To find which of 9 crystals of three elements reaches a density of 8.81 g/cm³, to within 0.20 g/cm³, the candidates go through PET-OMat-S calculations in UPET 0.3.1 one at a time.

For each candidate, the table below gives its mean atomic mass, which is known beforehand.

| candidate | mean atomic mass (u) |
|---|---|
| CoNiRu (Imm2) | 72.9 |
| NiAg2Sn (P3m1) | 98.3 |
| Ti2SeS (P-6m2) | 51.7 |
| AgAu3Pd (P3m1) | 161.0 |
| In4AuPd (P4/mmm) | 127.1 |
| Fe3Co10Pt (P3m1) | 68.0 |
| CoNiCu (Fmm2) | 60.4 |
| Ti2NbAl6 (C222) | 38.9 |
| Mn2TeSe (P4/mmm) | 79.1 |

Earlier results for crystals of three elements show that those with a higher mean atomic mass mostly have a higher density. This guides the choice of the next candidate.

The search starts with Mn2TeSe, whose density turns out to be 5.89 g/cm³. The value falls short, which calls for a higher mean atomic mass. Next comes In4AuPd, with 127.1 u, and it yields 8.95 g/cm³. After two runs, In4AuPd delivers 8.95 g/cm³, which meets the target of 8.81 g/cm³.